Target: lattice parameter c of 14.158 Å for Co3Ni4Pt (P4/mmm), within 0.006 Å. Setting to vary: share of Ni replaced by Cu. Calculations with PET-OMat-S in UPET. The available settings are 0, 6.25, 12.5 and 25 %. Nothing in between can be run.

At 0 % the value is 14.139 Å. The first run used the setting at one end of the range. Its value was too low. Only settings on one side are left, so 12.5 % is next. It gives 14.188 Å. From a straight line through the last two results: about 4.8 %. Nearest setting, 6.25 %, gives 14.158 Å. That is within the tolerance. We stop here.